Among 9 crystals of space group Amm2, I looked for one with a volume per atom of 24.797 Å³, within 0.300 Å³, calculating one at a time with rev-vdW-DF2 in Quantum ESPRESSO. The table gives the mean atomic mass, known beforehand, for each candidate.

| candidate | mean atomic mass (u) |
|---|---|
| HgPI2N | 99.87 |
| Ge2SeS | 64.07 |
| Pb2SeS | 131.36 |
| InBAsN | 53.64 |
| InCuBrCl | 73.43 |
| Sn2SeS | 87.11 |
| Sn2TeSe | 111.00 |
| Hg2SeS | 128.05 |
| SnPbPF | 93.97 |

The guide here was a trend from earlier results for crystals of space group Amm2, in which a higher mean atomic mass mostly comes with a larger volume per atom.

InBAsN came first and gave 19.780 Å³. With the result too low, Sn2SeS came next because of its higher mean atomic mass (87.11 u). It gave 25.546 Å³. That is too high, so the next candidate needed a lower mean atomic mass: InCuBrCl, with 73.43 u. It gave 25.006 Å³. This one fits, and the search ended after three runs.